For 8 crystals of space group Cm, the aim is to find one with a density of 5.7 g/cm³ (tolerance 0.1 g/cm³). The density was obtained one candidate at a time, using MACE-MPA-0 in MACE 0.3.16.

The mean atomic mass is already known for every candidate and is listed below.

```
candidate	mean atomic mass (u)
AlGa3In2As6	76.3
Al3Ga5N8	33.9
Ni7PtSiGe7	71.4
AlGaS3	38.6
Ge2Sn2TeSe3	93.4
Na3Li2Ag3Se4	60.2
Mg2Zn2SiGeO8	29.1
AlGa4As5	68.0
```

Previous results on crystals of space group Cm were used as a guide. For these, a higher mean atomic mass has mostly been accompanied by a higher density.

Starting with Mg2Zn2SiGeO8, a value of 4.3 g/cm³ is found.

The value is too low. A candidate with a higher mean atomic mass, Na3Li2Ag3Se4 at 60.2 u, was calculated next and yields 4.1 g/cm³.

Against expectation from mean atomic mass, the result for Na3Li2Ag3Se4 is further off. Thus mean atomic mass is not all that counts, and the search proceeds. As the result is below the target, AlGa3In2As6 was chosen next for its higher mean atomic mass (76.3 u). This gives 4.9 g/cm³.

The linear estimate based on the last two points gives a mean atomic mass of about 92.4 u. Among the candidates not yet calculated, Ge2Sn2TeSe3 is closest at 93.4 u. It gives 5.7 g/cm³.

This is therefore the crystal that was being looked for, with the target of 5.7 g/cm³ met within tolerance.